Here's a search through 11 crystals of four elements for a maximum zone-centre phonon frequency without LO shift of 525 cm⁻¹ (tolerance 20 cm⁻¹). Each maximum zone-centre phonon frequency without LO shift is a PBEsol calculation in VASP, done one candidate at a time. From earlier calculations we already know the mean nearest-neighbour distance of every candidate:

```json
[
  {"candidate": "Y2ScGaN4 (R3m)", "mean nearest-neighbour distance (Å)": 2.286},
  {"candidate": "AlGaIn2O6 (R-3)", "mean nearest-neighbour distance (Å)": 1.959},
  {"candidate": "Rb2KNbO8 (I-42m)", "mean nearest-neighbour distance (Å)": 1.849},
  {"candidate": "GaIn4As4P (R3m)", "mean nearest-neighbour distance (Å)": 2.548},
  {"candidate": "TiRuSb2O6 (C2/m)", "mean nearest-neighbour distance (Å)": 1.992},
  {"candidate": "MgGe2SeS2 (I4/mmm)", "mean nearest-neighbour distance (Å)": 2.676},
  {"candidate": "Al2GaInN4 (P-42m)", "mean nearest-neighbour distance (Å)": 1.945},
  {"candidate": "Al2InAsP2 (Cm)", "mean nearest-neighbour distance (Å)": 2.407},
  {"candidate": "YScAl2N4 (P2/m)", "mean nearest-neighbour distance (Å)": 2.141},
  {"candidate": "AlIn3AsP3 (P3m1)", "mean nearest-neighbour distance (Å)": 2.490},
  {"candidate": "Rb2AgSbCl6 (Fm-3m)", "mean nearest-neighbour distance (Å)": 2.842}
]
```

Looking at earlier results for crystals of four elements, those with a larger mean nearest-neighbour distance tend to have a lower maximum zone-centre phonon frequency without LO shift. I used that to pick candidates.

GaIn4As4P comes first, at 339 cm⁻¹.

Too low means going to a smaller mean nearest-neighbour distance. For Y2ScGaN4 (mean nearest-neighbour distance 2.286 Å) the result is 606 cm⁻¹.

The linear estimate from the last two results is a mean nearest-neighbour distance of about 2.365 Å. Al2InAsP2 comes closest among those left, with 2.407 Å, and gives 435 cm⁻¹.

After three runs, I have to report that the search came up empty. The results and the search rule both point to a mean nearest-neighbour distance somewhere between 2.286 Å and 2.407 Å, and there's no untried candidate in that interval. Y2ScGaN4's value of 606 cm⁻¹ was the nearest we got.